**Searching over the strain along [001] under uniaxial stress for a target minimum direct gap in PbTiO3 (P4mm)**

In this example we ask at which strain along [001] under uniaxial stress the minimum direct gap of PbTiO3 (P4mm) reaches 2.62 eV, within 0.02 eV. We answer the question with calculations using PBEsol in Quantum ESPRESSO. The calculations can be carried out only at the following settings: -1.5, 0, +1.5 and +3 %.

Our starting point is 0 %, which gives 2.35 eV. So far the result is too low. To find out which direction raises it, we try +1.5 % and obtain 2.49 eV.

The last two runs define a straight line, which crosses the target at approximately +2.9 %. At the nearest available setting, +3 %, we obtain 2.62 eV. This completes the search: +3 % gives 2.62 eV, which meets the target. It took three runs in all.